I wanted to find out which of 12 crystals that contain germanium had a minimum direct gap of 3.33 eV, within 0.20 eV. The candidates were calculated one at a time with AM05 in Quantum ESPRESSO. The table below gives the mean atomic mass of every candidate, which was known before the search.

| candidate | mean atomic mass (u) |
|---|---|
| ZnCdGe2O6 (R3) | 42 |
| Sc2HfGeO7 (Cm) | 41 |
| BaGeO3 (Amm2) | 52 |
| GeSiC2 (P-4m2) | 31 |
| HfGeO4 (P-4m2) | 53 |
| ZrGeC2 (P3m1) | 47 |
| La2MgGeO6 (P4/mmm) | 47 |
| CsGeBr3 (cubic perovskite) | 89 |
| TiGeO4 (F-43m) | 31 |
| HfGeO4 (P-42_1m) | 53 |
| CsGeI3 (cubic perovskite) | 117 |
| Si5GeN8 (F-43m) | 23 |

The choice was guided by earlier results for crystals that contain germanium, in which a higher mean atomic mass was mostly found together with a smaller minimum direct gap.

I started with CsGeBr3, which gave 0.48 eV. The value was too low. The next candidate therefore had a lower mean atomic mass: GeSiC2, with 31 u, which gave 1.75 eV. This was too low, so a crystal with a lower mean atomic mass was chosen next: Si5GeN8, whose mean atomic mass was 23 u. It gave 3.45 eV. The result was within the tolerance, so this crystal was the one looked for.